# The biaxial strain in the (111) plane needed for a given strain normal to the plane of MnNi3 (Cu3Au type)

Here I looked for the biaxial strain in the (111) plane that gives MnNi3 (Cu3Au type) a strain normal to the plane of -0.23 %, allowing a deviation of 0.05 %. All runs used PBEsol in VASP. Keep in mind that we can only run the calculations at -1, -0.5, +0.5 and +1 %, so the answer has to be one of those settings.

I started at -0.5 %, which gives 0.26 %.

The current result is too high, and a crystal that is stretched in a plane usually gets thinner across it. Putting those two together, the next setting to try was +1 %. It gave -0.52 %.

Drawing a straight line through the last two results puts the target at roughly +0.44 %. The closest setting I could use is +0.5 %, and it gives -0.26 %.

This is close enough to the target of -0.23 %, and the search ends after three runs.